The target is a transverse strain of 0.363 % (within 0.040 %) for Sb (R-3m). Calculations with PBEsol in GPAW 26.7.0 locate the required strain along [11-20] under uniaxial stress. Within this study, simulations are restricted to -1, -0.5, +0.5 and +1 %.

Initially, at +0.5 %, the value is -0.181 %. The value so far is too low. Since a crystal that is stretched in one direction usually shrinks across it, the next run uses -0.5 % and gives 0.176 %. Following a straight line through the latest pair of runs points to roughly -1.02 %. The calculation at -1 % returns 0.348 %. This lies within the tolerance of the target, so the search ends after three runs.